Screening crystals of space group Pm-3m for a target longitudinal speed of sound

In this section, 13 crystals of space group Pm-3m were searched for one with a longitudinal speed of sound of 5.85 km/s to within 0.20 km/s. The runs were made one after another with PBEsol in VASP. The table below lists the volume per atom of the candidates, taken from earlier calculations.

| candidate | volume per atom (Å³) |
|---|---|
| Rb4Br3Cl | 38.955 |
| LaSc3As4 | 22.337 |
| Y4Bi3As | 28.752 |
| RbK3F4 | 19.663 |
| La3TlC | 27.517 |
| Na4BrF3 | 16.939 |
| NdB6 | 9.887 |
| HfCr3N4 | 9.536 |
| Li4Cl3F | 14.540 |
| ScPb3Se4 | 26.576 |
| HfV3C4 | 9.683 |
| Sr3CaS4 | 25.707 |
| Lu3MgO | 20.147 |

Earlier results for crystals of space group Pm-3m had shown that those with a larger volume per atom mostly had a lower longitudinal speed of sound, and this guided the choice. The search began with Y4Bi3As, which gave 3.88 km/s. Since the result was too low, the search moved to Lu3MgO, a crystal with a smaller volume per atom of 20.147 Å³. Its value was 4.11 km/s. Too low a value led to NdB6, whose volume per atom of 9.887 Å³ was smaller. The calculation gave 7.99 km/s. By a linear estimate through the last two results, the target lay at a volume per atom of about 15.546 Å³. Of those not yet calculated, Li4Cl3F, at 14.540 Å³, came closest. It gave 5.82 km/s. The crystal examined last was accordingly the one being looked for.